The task is to find which of 13 crystals that contain selenium has an effective electron mass of 0.325 mₑ, within 0.020 mₑ. The effective electron mass is computed with mBJ in VASP 6.6.1, one candidate at a time. Keep in mind that the geometries come from an earlier relaxation with PBEsol. For each candidate we already have the minimum direct gap from previous calculations, as listed here:

| candidate | minimum direct gap (eV) |
|---|---|
| MgBeSe2 (P3m1) | 3.8 |
| Na2CdSe2 (Ibam) | 2.9 |
| Na2MgSe2 (Ibam) | 4.0 |
| Sc2Sn2Te4Se (Cm) | 0.9 |
| AlInSe3 (R-3c) | 0.7 |
| SrLi4Se2I2 (P4/mmm) | 2.9 |
| CdHg2Se3 (Imm2) | 0.6 |
| Mg3CdSe4 (P-43m) | 3.3 |
| NaSbTeSe (P3m1) | 0.6 |
| Zn3SeS2 (I-4m2) | 3.3 |
| Cd4Te3Se (P-43m) | 1.7 |
| Zn2CdSe2S (I-4m2) | 2.6 |
| NaLiBi2Se4 (P4mm) | 0.5 |

Among crystals that contain selenium, a larger minimum direct gap has mostly gone with a larger effective electron mass in earlier results, and this guides which candidate to try next.

The calculation for Zn2CdSe2S, our first candidate, returns 0.208 mₑ. Since the value is too low, the next choice is Mg3CdSe4, whose minimum direct gap of 3.3 eV is larger. It yields 0.250 mₑ. Too low. We move to a crystal with a larger minimum direct gap, namely MgBeSe2 (3.8 eV), which gives 0.284 mₑ. That is below the target, so the next candidate should have a larger minimum direct gap: Na2MgSe2, whose minimum direct gap is 4.0 eV. It gives 0.320 mₑ. This crystal falls within the tolerance of the target, so the search ends with it.